I was looking for one among 10 sheets that contain tungsten with an ionisation energy of 5.236 eV, to within 0.040 eV. Each candidate was calculated in turn in VASP using LDA. Earlier calculations had given the mean nearest-neighbour distance for every candidate, listed below.

| candidate | form | mean nearest-neighbour distance (Å) |
|---|---|---|
| W2SeS3 | single layer | 2.4082 |
| WMo3S8 | single layer | 2.3825 |
| WMoTe4 | single layer | 2.6958 |
| W3MoSe2S6 | single layer | 2.4048 |
| WO2 | single layer | 2.0277 |
| W2MoTe6 | single layer | 2.6943 |
| WMo2Te6 | single layer | 2.6935 |
| W3Se4S2 | single layer | 2.4433 |
| WMoSeS3 | single layer | 2.4026 |
| WTe2 | single layer | 2.7015 |

In earlier results for sheets that contain tungsten, the ionisation energy was mostly lower when the mean nearest-neighbour distance was larger, which I used to pick the next candidate.

1. The search began with WMo3S8, for which I got 6.098 eV.
2. That was too high, so I took a crystal with a larger mean nearest-neighbour distance next: WTe2, with a mean nearest-neighbour distance of 2.7015 Å. It gave 4.975 eV.
3. From a linear estimate based on the last two results, the target corresponded to a mean nearest-neighbour distance of roughly 2.6274 Å. The closest remaining candidate was WMo2Te6, at 2.6935 Å, which gave 5.090 eV.
4. The result fell short, so the next pick was W2SeS3, which has a smaller mean nearest-neighbour distance (2.4082 Å). That gave 5.757 eV.
5. Since the value was too high, I went for W3Se4S2, with a larger mean nearest-neighbour distance of 2.4433 Å. It came out at 5.507 eV.

No untried candidate had a mean nearest-neighbour distance between 2.4433 Å and 2.6935 Å, which is where the results and the search rule placed the crystal we were after. I closed the search at that point. The closest value came from WMo2Te6, at 5.090 eV.